The aim is to find the biaxial strain in the (0001) plane at which the mean nearest-neighbour distance of VW3S8 (P-6m2) equals 2.3761 Å, within a tolerance of 0.0007 Å. The calculations use PBE+D3(BJ) in VASP. The set of settings at which calculations were possible is limited to -2.25, -1.5, -0.75 and 0 %.

The first calculation, at 0 %, gives 2.3906 Å. The search has so far produced a value that is too high. As stretching a crystal usually moves its atoms apart, the next run is made at -0.75 %, which returns 2.3856 Å. On a linear estimate from the last two points, the target should be reached at roughly -2.18 %. At -2.25 %, the nearest setting available, the calculation gives 2.3760 Å. The target is thus reached within the tolerance, and the search ends here.